Using the unnamed code with PBE, I went through 12 films that contain indium one at a time to find one with a band gap of 1.0 eV, within 0.1 eV. For each candidate, the mean nearest-neighbour distance from earlier calculations is as follows.

| candidate | crystal structure | film | mean nearest-neighbour distance (Å) |
|---|---|---|---|
| In4CuAg(100) | I422 | 10.3 Å | 2.7781 |
| In3SbAs2(110) | – | 13 Å, Sb at the surface | 2.6805 |
| AlGaIn2Sb4(010) | Cm | 4.5 Å | 2.6982 |
| ScInCdO4(11-20) | R3m | 3.5 Å | 2.0610 |
| InAg3(111) | Cu3Au type | 9.8 Å | 2.9676 |
| AlGaIn3Sb3N2(010) | Cm | 8.0 Å | 2.2310 |
| In5AsN4(100) | Imm2 | 3.7 Å | 2.1403 |
| AlIn2As2N(100) | Imm2 | 7.7 Å | 2.2899 |
| Y2ScInN4(100) | I4/mmm | 4.8 Å | 2.2341 |
| In2Te2S(010) | Cm | 6.4 Å | 2.5879 |
| In5AsP4(100) | Imm2 | 4.2 Å | 2.5255 |
| In2AsP(110) | I-42d | 8.6 Å | 2.5845 |

Among films that contain indium, a larger mean nearest-neighbour distance has mostly gone with a smaller band gap in earlier results, so the search uses that as a guide.

1. Candidate 1 is ScInCdO4(11-20), with a band gap of 1.9 eV.
2. The result is above the target, so the next candidate should have a larger mean nearest-neighbour distance. In5AsP4(100) has 2.5255 Å and comes out at 1.8 eV.
3. That's too high, so next is a crystal with a larger mean nearest-neighbour distance: In4CuAg(100), at 2.7781 Å. It gives 0.0 eV.
4. The last two results, joined by a straight line, point to a mean nearest-neighbour distance of about 2.6378 Å. Among the candidates left, In3SbAs2(110) is nearest, with 2.6805 Å, and gives 0.3 eV.
5. Too low. Going to a smaller mean nearest-neighbour distance, I picked In2AsP(110) (2.5845 Å), which gives 1.0 eV.

So this crystal is the one, and no further candidates need checking.